A search over share of Ga replaced by Al for a target lattice parameter b in Ga2CdS4 (I-4)

Aim of this experiment: find the share of Ga replaced by Al that brings the lattice parameter b of Ga2CdS4 (I-4) to 10.379 Å (tolerance 0.003 Å). Method: SevenNet-0, as implemented in SevenNet. No settings other than 0, 25, 50, 75 and 100 % can be used for a run.

We begin with 75 %, which yields 10.351 Å. Too low. To learn the direction, we make a second run at 25 %, which yields 10.380 Å. The result is within the tolerance, which completes the search. In total we made two runs. By interpolation between the runs, the setting for exactly 10.379 Å is about 26.7 %.